# Finding the pressure that gives Zn4TeSe3 (P-43m) a chosen volume per atom

Let's find the pressure at which the volume per atom of Zn4TeSe3 (P-43m) hits 24.13 Å³, within 0.10 Å³. We use VASP with PBE for each run. Keep in mind that runs are possible only at 0, 2, 4 and 8 GPa, and at no other setting.

We begin at 4 GPa, which gives 23.46 Å³. The result is too low. It helps to recall that pressure lowers the volume per atom. Following that, we try 0 GPa, which gives 25.04 Å³. From the last two runs, a linear estimate says about 2.3 GPa. We go to 2 GPa, as close as we can get, and the result is 24.18 Å³. That falls within the tolerance, so we are done.